### Strain along [1-100] under uniaxial stress and the volume per atom of ZnS (P3m1): locating a target value

We want the volume per atom of ZnS (P3m1) to be 19.889 Å³, within 0.007 Å³. The question is which strain along [1-100] under uniaxial stress gives this. Calculations with Stillinger-Weber in LAMMPS 22 Jul 2025 answer it. The allowed settings are 0, +0.8, +1.6 and +2.4 %. We cannot run a calculation at any other setting.

First, a run at 0 %. This gives 19.749 Å³. The value so far is too low. We know that stretching a crystal usually gives it more volume. So the next setting is +1.6 %, on the side this points to. It gives 19.840 Å³. By a linear estimate, the target is reached at about +2.46 %. We take +2.4 %, the nearest setting. The run gives 19.889 Å³. The result lies within the tolerance. We are done after three runs.